# Share of Bi replaced by Si as a handle on the density of states near the Fermi level of LuBi (rock salt)

The goal is a density of states near the Fermi level of 0.366 states/eV per atom, within 0.010 states/eV per atom, for LuBi (rock salt). The setting to adjust is the share of Bi replaced by Si, and each run uses PBEsol in VASP. Runs can only be set up at the following settings: 0, 6.25, 12.5 and 25 %.

Starting at 12.5 %, the result is 0.245 states/eV per atom. Next, to find out which way to move from a value that is too low, we run at 0 %: 0.170 states/eV per atom. The last step went the wrong way, so the next run is at 25 %, on the other side. It gives 0.362 states/eV per atom. That is close enough to 0.366 states/eV per atom to lie within the tolerance, so the search stops after three runs.

Below, each run appears in the order it was made.

| share replaced (%) | DOS within 0.4 eV of the Fermi level (states/eV per atom) |
|---|---|
| 12.5 | 0.245 |
| 0 | 0.170 |
| 25 | 0.362 |